Calculations with PBE in Quantum ESPRESSO are used to search 12 crystals that contain zirconium for one with a density of 7.2 g/cm³, within 0.1 g/cm³. Only one candidate is calculated at a time. The mean atomic mass of each candidate is already known and is listed below.

```json
[
  {"candidate": "ZrCdO3", "structure": "R32", "mean atomic mass (u)": 50.3},
  {"candidate": "ZrNb3O8", "structure": "Cmmm", "mean atomic mass (u)": 41.5},
  {"candidate": "ZrHf3O8", "structure": "I-42d", "mean atomic mass (u)": 62.9},
  {"candidate": "ZrCu", "structure": "CsCl type", "mean atomic mass (u)": 77.4},
  {"candidate": "ZrTiC2", "structure": "P-6m2", "mean atomic mass (u)": 40.8},
  {"candidate": "ZrHfTi2O8", "structure": "I-4m2", "mean atomic mass (u)": 41.1},
  {"candidate": "BaSrZrTiO6", "structure": "Pmmm", "mean atomic mass (u)": 46.0},
  {"candidate": "ZrTaSiGe", "structure": "Pmmm", "mean atomic mass (u)": 93.2},
  {"candidate": "BaCaZr2O6", "structure": "Cmmm", "mean atomic mass (u)": 45.6},
  {"candidate": "ZrNi5", "structure": "F-43m", "mean atomic mass (u)": 64.1},
  {"candidate": "ZrRh3B2", "structure": "P6/mmm", "mean atomic mass (u)": 70.3},
  {"candidate": "ZrMoS2", "structure": "Pmm2", "mean atomic mass (u)": 62.8}
]
```

Earlier results for crystals that contain zirconium show a tendency for a higher mean atomic mass to go with a higher density, and this tendency guides the search.

ZrMoS2 is calculated first. The result is 6.5 g/cm³.

Since the result falls short of the target, the next candidate should have a higher mean atomic mass. ZrRh3B2 is chosen (70.3 u), and 9.1 g/cm³ is obtained.

If the last two results are joined by a straight line, the target corresponds to a mean atomic mass of roughly 64.8 u. Among those not yet calculated, ZrNi5 (64.1 u) is nearest, and the result is 8.5 g/cm³.

The value lies above the target. A candidate with a lower mean atomic mass is therefore needed, and ZrHf3O8, with 62.9 u, is calculated, giving 7.3 g/cm³.

This crystal meets the target within the tolerance, and no further candidates are examined after four runs.